Among 14 crystals that contain niobium, we look for one whose elastic constant C33 comes to 405.87 GPa, with a tolerance of 7.00 GPa. We compute the elastic constant C33 candidate by candidate, using PET-OMAD-S in UPET.

Each candidate's formation energy is known from earlier calculations. The values are as follows.

| candidate | structure | formation energy (eV/atom) |
|---|---|---|
| Nb5CN4 | R-3m | -1.09 |
| NbAl5 | R-3c | -0.24 |
| Ti2Nb3Si3 | P6_3/mcm | -0.76 |
| Ti2NbCN2 | P3m1 | -1.47 |
| NbRuCN | P-6m2 | -0.14 |
| Ta5NbN6 | P-6 | -1.32 |
| ZrNbWC3 | P3m1 | -0.52 |
| Nb4W5 | P-3m1 | -0.04 |
| TaNbSi | P3m1 | -0.05 |
| Ti2NbRu3 | P4/mmm | -0.56 |
| TaNbP2 | P-6 | -0.43 |
| NbVN2 | P3m1 | -0.93 |
| Hf2TiNbN4 | R3m | -1.74 |
| ZrNbB4 | P6/mmm | -0.95 |

Among crystals that contain niobium, a higher formation energy mostly goes with a lower elastic constant C33, according to earlier results. This guides which candidate I pick next.

We begin the search with Ti2Nb3Si3. Its elastic constant C33 comes out as 280.79 GPa.

To raise the result, we look for a crystal with a lower formation energy. Ti2NbCN2, at -1.47 eV/atom, gives 443.09 GPa.

From a linear estimate based on the last two results, we expect the target near a formation energy of -1.31 eV/atom. The nearest remaining candidate is Ta5NbN6, at -1.32 eV/atom, which yields 622.52 GPa.

Against the rule of thumb, Ta5NbN6 takes us further from the target. The formation energy alone does not decide the outcome, and we go on. Because the result is too high, we move to a higher formation energy and choose NbVN2 (-0.93 eV/atom). Its result is 404.06 GPa.

The result falls within the tolerance, so this is the crystal the search is after.